We want the biaxial strain in the (001) plane at which the maximum atomic spin moment of LaMnGa2 (P4/mmm) reaches 3.103 μB, within 0.009 μB. PBEsol calculations in GPAW answer this. Our data set gives results at -2.4, -1.2, 0, +1.2 and +2.4 % only.

Run one uses +2.4 % and yields 3.160 μB. The first run used a setting at one end of the range and gave a value that is too high. Only settings on one side remain. The next run therefore uses 0 %, which gives 3.083 μB. The target falls between the runs at 0 % and +2.4 %. We test +1.2 % in between. The result is 3.126 μB. The target of 3.103 μB sits between the results of 0 % and +1.2 %, two adjacent settings. Neither is close enough. So the search stops here. The nearer one is 0 %, which gives 3.083 μB. A straight line between them meets the target at about +0.6 %.